# Exercise: a search through films with (111) faces for a chosen ionisation energy

The task is to find, among 11 films with (111) faces, a crystal whose ionisation energy is 4.6 eV within 0.2 eV. We use PBE in CP2K 2026.2 and calculate one candidate after the other.

Earlier calculations give the band gap of each candidate, listed in the table below.

```
candidate      crystal structure                    film  band gap (eV)
Cu2O(111)                  Pn-3m                  10.0 Å          0.461
Ca2OsH6(111)               Fm-3m                  16.5 Å          2.678
Si(111)                  diamond        15.8 Å, H-capped          1.097
Ge(111)                  diamond         9.9 Å, H-capped          0.296
Cd3H2F4(111)                   –  10 Å, H at the surface          2.257
CaCl2(111)                     –  8 Å, Cl at the surface          5.148
CdF2(111)                      –  10 Å, F at the surface          3.093
K2PtBr6(111)               Fm-3m                   5.8 Å          1.576
Cs2TeCl6(111)              Fm-3m                  12.5 Å          2.703
CaICl(111)                     –   8 Å, I at the surface          4.245
CaBrCl(111)                    –  8 Å, Br at the surface          4.942
```

Earlier results for films with (111) faces show that those with a larger band gap mostly have a higher ionisation energy. We use this to guide the choice. First we calculate CaBrCl(111) and obtain 7.8 eV. That is too high, so the next candidate should have a smaller band gap: Si(111), with 1.097 eV. It gives 4.7 eV. We are within the tolerance now, so the search stops here with this crystal after two runs.